### Screening crystals of space group I4mm by maximum zone-centre phonon frequency without LO shift

Among 8 crystals of space group I4mm, the aim is one with a maximum zone-centre phonon frequency without LO shift of 319 cm⁻¹, within 20 cm⁻¹. Candidates are calculated one after another with SevenNet-0+D3(BJ) in SevenNet 0.13.0. The table gives the known mean atomic mass of each candidate.

| candidate | mean atomic mass (u) |
|---|---|
| YAlGaN3 | 37.9 |
| LaScPbO4 | 65.0 |
| BaLaScO4 | 55.0 |
| Hg2ICl | 140.9 |
| YAlInN3 | 45.5 |
| ZnSnO2 | 54.0 |
| YScAlN3 | 33.8 |
| RbKMnF4 | 36.5 |

Among crystals of space group I4mm, a higher mean atomic mass has mostly gone with a lower maximum zone-centre phonon frequency without LO shift in earlier results. That guided the choice here.

1. For YAlGaN3, the first candidate, the result is 735 cm⁻¹.
2. The value is too high, so a higher mean atomic mass is needed. LaScPbO4, at 65.0 u, gives 549 cm⁻¹.
3. The result is above the target, so I took Hg2ICl, with a higher mean atomic mass of 140.9 u. It gives 231 cm⁻¹.

The search is finished without a match. Going by the results so far and the rule that guided the search, the mean atomic mass of the wanted crystal should lie between 65.0 u and 140.9 u, and none of the untried candidates lies in that range. The closest result was that of Hg2ICl, at 231 cm⁻¹. This took three runs in total.